This search looks for the biaxial strain in the (001) plane that gives HfCl4 (P2/c) a density of 4.002 g/cm³, within 0.010 g/cm³. Each run is a calculation with rev-vdW-DF2 in Quantum ESPRESSO 7.5. Runs were possible at a fixed set of values, namely -2, -1, 0, +1 and +2 %.

The search begins at 0 %, which gives 3.936 g/cm³. A known effect guides the next step: stretching a crystal usually lowers its density. The value so far is too low. So the search moves to -1 %. That run gives 3.996 g/cm³. It lies within the tolerance of the target. No further run is needed.